Matching a chosen change in volume per atom within point defects in crystals that contain nitrogen

Aim: find among 9 point defects in crystals that contain nitrogen one whose change in volume per atom is 2.7 %, within 0.2 %. Candidates are run one by one with PBEsol in the unnamed code. The table below gives the distance to the site's neighbours of every candidate, taken from earlier calculations.

```
candidate  crystal structure                      defect  mean distance to neighbours (Å)
Nb2CN                     Pm                     12.5% B                            2.246
Ti2AlN              P6_3/mmc                      25% Pb                            3.069
Mg3WN4                Pmn2_1   V-doped, cell of 32 atoms                            1.809
TiMoN                   Imma   S-doped, cell of 30 atoms                            2.284
TiNbCN                   R3m  Zr-doped, cell of 28 atoms                            2.220
ZrTi3N4                 C2/m                    8.33% Pb                            2.358
Y3AlN4                  R-3m  Ge-doped, cell of 32 atoms                            2.605
W3Mo2N5                   Cm  Ta-doped, cell of 30 atoms                            2.170
Si3N4                 P6_3/m  Sb-doped, cell of 42 atoms                            2.035
```

Earlier results for point defects in crystals that contain nitrogen show that those with a larger distance to the site's neighbours mostly have a larger change in volume per atom, which guides the choice here. First up is Ge-doped Y3AlN4, which gives 4.5 %. That is too high, so a crystal with a smaller distance to the site's neighbours is next: ZrTi3N4 with 8.33% Pb, whose distance to the site's neighbours is 2.358 Å. It gives 4.5 %. As the result is above the target, the next candidate should have a smaller distance to the site's neighbours. Nb2CN with 12.5% B, at 2.246 Å, comes out at 0.6 %. By a linear estimate the target sits at a distance to the site's neighbours of about 2.306 Å, so the next candidate is S-doped TiMoN, with 2.284 Å, the nearest of those left. Result: 2.7 %. S-doped TiMoN gives 2.7 %, close enough to 2.7 %. Search closed after four runs.